To identify which of 13 sulfur-doped crystals reaches a change in volume per atom of 4.588 % within 0.200 %, the change in volume per atom is calculated candidate by candidate with GFN1-xTB as implemented in tblite.

As a starting point, the distance to the site's neighbours of each candidate, as determined in earlier calculations, is shown below.

| candidate | crystal structure | defect | mean distance to neighbours (Å) |
|---|---|---|---|
| Al4GaAs5 | Imm2 | S-doped, cell of 30 atoms | 2.45 |
| AlGaInP3 | P3m1 | S-doped, cell of 24 atoms | 2.57 |
| WSe2 | P6_3/mmc | S-doped, cell of 24 atoms | 2.42 |
| AlGaIn4As2P4 | C222 | S-doped, cell of 24 atoms | 2.60 |
| HfTi4N5 | C2/m | S-doped, cell of 30 atoms | 2.34 |
| Si3N4 | I-43d | S-doped, cell of 28 atoms | 2.20 |
| Al6AsP5 | Cm | S-doped, cell of 36 atoms | 2.43 |
| AlGa2AsP2 | P3m1 | S-doped, cell of 24 atoms | 2.48 |
| Al5As2P3 | R3m | S-doped, cell of 40 atoms | 2.43 |
| Ga4As3P | P-43m | S-doped, cell of 32 atoms | 2.53 |
| Ti2CN | R-3m | S-doped, cell of 28 atoms | 2.32 |
| Al3Ga3AsP5 | Pmm2 | S-doped, cell of 24 atoms | 2.46 |
| Ti4C3N | Pm-3m | S-doped, cell of 32 atoms | 2.33 |

Earlier results indicate that, within sulfur-doped crystals, the change in volume per atom mostly falls as the distance to the site's neighbours rises: those with a larger distance to the site's neighbours have a smaller change in volume per atom. The search was directed on this basis.

For S-doped Al4GaAs5, the first crystal calculated, the change in volume per atom comes out as 0.565 %. This result is too low, so a crystal with a smaller distance to the site's neighbours is taken next: S-doped Ti2CN, with a distance to the site's neighbours of 2.32 Å. It gives 4.424 %. The target of 4.588 % is reached within the tolerance, and the search was completed after two runs with this crystal.